## Selecting from films with (001) faces that contain tin by surface energy

Which of 14 films with (001) faces that contain tin has a surface energy within 0.060 J/m² of 1.092 J/m²? Candidates are calculated one by one with PBE in Quantum ESPRESSO 7.5.

The mean nearest-neighbour distance of each candidate is known from earlier calculations and is listed below.

| candidate | crystal structure | film | mean nearest-neighbour distance (Å) |
|---|---|---|---|
| HfSnO4(001) | P2_1/c | 10.8 Å | 2.0239 |
| ZnSn2O5(001) | Cmcm | 15.6 Å | 2.0165 |
| Ni3Au2Sn2(001) | C2/m | 15.1 Å | 2.5702 |
| K2SnTe3(001) | Cmce | 4.4 Å | 2.9983 |
| ZrSnO4(001) | I4_1/amd | 3.4 Å | 1.8305 |
| SnTe(001) | rock salt | 19.2 Å | 3.0232 |
| PtSn4(001) | Ccce | 6.5 Å | 2.6807 |
| SnO2(001) | rutile | 6.5 Å | 2.0044 |
| CuAuSn(001) | I4/mmm | 13.0 Å | 2.7452 |
| SnS2(001) | Fd-3m | 7.9 Å | 2.5411 |
| Ti3Sn(001) | Cmcm | 9.5 Å | 2.7889 |
| SnF2(001) | P4_12_12 | 10.6 Å | 2.1155 |
| Ni2CuSn(001) | Cmcm | 8.6 Å | 2.5621 |
| CaSnO3(001) | Pnma | 8.4 Å | 2.1180 |

The candidates are films with (001) faces that contain tin. For such films with (001) faces that contain tin, earlier results link a larger mean nearest-neighbour distance with a lower surface energy in most cases. The choice relies on this link.

The first candidate is ZrSnO4(001), with a surface energy of 1.226 J/m². The value exceeds the target, so the search moves to a larger mean nearest-neighbour distance. SnO2(001), at 2.0044 Å, gives 1.604 J/m². The rule of thumb fails for SnO2(001), whose result lies further from the target. The mean nearest-neighbour distance is thus not decisive on its own, and further candidates are calculated. Since the value is above the target, a crystal with a larger mean nearest-neighbour distance is chosen next. This is Ni2CuSn(001) (2.5621 Å), which gives 1.131 J/m². With this result the target of 1.092 J/m² is met, and the search stops after three runs.